**Finding the pressure that sets the lattice parameter c of CoCuAg2 (Pmm2)**

Goal: the pressure where CoCuAg2 (Pmm2)'s lattice parameter c comes to 4.723 Å, within 0.006 Å. Calculations are done with EAM in LAMMPS 22 Jul 2025. We can run the calculation at 0, 3, 6, 9 and 12 GPa only.

The first run is at 6 GPa. It gives 4.695 Å.

The current value is too low. Physics tells us that pressure usually shortens the lattice parameters. This points to 3 GPa, which gives 4.725 Å. The result is close enough to 4.723 Å. The search ends after two runs.